Using PET-OMat-S in UPET, I looked for the biaxial strain in the (110) plane at which the volume per atom of Mn2Co2N (P4/mmm) equals 10.67 Å³ to within 0.02 Å³. I could only run the calculations at -2, -1, 0, +1 and +2 %, so the answer has to come from those settings.

I began with -1 %, which gives 10.54 Å³.

So far the value was too low. It is well established that stretching a crystal usually gives it more volume, so the next setting to try was +1 %, and it gave 10.78 Å³.

A straight line through the last two runs reaches the target at about +0.1 %. The nearest setting available is 0 %, and it gives 10.66 Å³.

That result lies within the tolerance, so three runs were all it took.